We search 14 crystals of space group R3 that contain silicon for an elastic constant C44 of 68.72 GPa, within 1.00 GPa. Candidates are calculated one by one with SevenNet-l3i5 in SevenNet. The table below shows the volume per atom of each candidate, as found in earlier calculations.

| candidate | volume per atom (Å³) |
|---|---|
| Hf3Si3N8 | 11.697 |
| FeCo3Si4 | 10.914 |
| Ru4SiGe3 | 14.422 |
| Ru4Si3Ge | 13.709 |
| Mg2SiGeO6 | 9.546 |
| Si3Pb3N8 | 13.224 |
| Co3PtSi3Ge | 12.153 |
| Co3PdSi4 | 11.747 |
| HfZn2SiO6 | 10.537 |
| Co3IrSi4 | 11.616 |
| VCo3Si4 | 11.664 |
| Co4SiGe3 | 12.078 |
| Co3IrSi3Ge | 11.999 |
| Ru8Si7Ge | 13.533 |

For crystals of space group R3 that contain silicon, earlier results show that a larger volume per atom mostly goes with a lower elastic constant C44. This guides the choice.

1. Starting with Co3IrSi3Ge, we obtain 58.76 GPa.
2. The result falls short of the target, so a smaller volume per atom is needed. Co3IrSi4 has 11.616 Å³ and gives 62.58 GPa.
3. The last two results, joined by a straight line, point to a volume per atom of about 11.000 Å³. Nearest among the remaining crystals is FeCo3Si4, with 10.914 Å³. Its result is 68.61 GPa.

The target was 68.72 GPa, and this crystal meets it. We stop after three runs.